Which of 11 crystals with the half-Heusler structure has a band gap of 0.977 eV, within 0.040 eV? To answer this, the band gap is calculated with LDA in Elk for one candidate after another. Structural relaxation was done in advance with PBE, and these calculations start from the relaxed structures.

Below is a table of the candidates and their known mean atomic mass.

| candidate | mean atomic mass (u) |
|---|---|
| MgAuN | 78.43 |
| MgCuN | 33.95 |
| TiPtSn | 120.55 |
| TaFeSb | 119.52 |
| ScNiSb | 75.14 |
| NbFeSb | 90.17 |
| ZrPtSn | 135.00 |
| HfPtSn | 164.09 |
| TiNiSn | 75.09 |
| ScPdSb | 91.05 |
| VFeSb | 76.18 |

For crystals with the half-Heusler structure, earlier results indicate that the band gap is mostly larger where the mean atomic mass is higher. The choice of candidates follows this trend.

1. The first candidate is TiNiSn, and its band gap comes out at 0.448 eV.
2. The result is below the target. We therefore move to a crystal with a higher mean atomic mass, namely ZrPtSn (135.00 u), which gives 0.962 eV.

This crystal meets the requirement, and the search ends here.